### Adjusting the share of Ca replaced by Cd to reach a required linear thermal expansion coefficient at 300 K of CaF2 (fluorite)

The question is at which share of Ca replaced by Cd the linear thermal expansion coefficient at 300 K of CaF2 (fluorite) reaches 17.74 ×10⁻⁶/K, within 0.04 ×10⁻⁶/K. This is answered by calculations with PBEsol in VASP. Apart from 0, 25, 50, 75 and 100 %, no settings are accessible to the runs.

Starting at 50 %, the result is 17.96 ×10⁻⁶/K. This is too high, and from one run the direction to go is not known, so a second run is made at 0 %. It gives 18.27 ×10⁻⁶/K. From a straight line through the two most recent results, the target should be met near 85 %. The run was made at 75 %, the nearest possible setting, giving 17.73 ×10⁻⁶/K. This falls within the tolerance, so the search is complete after three runs.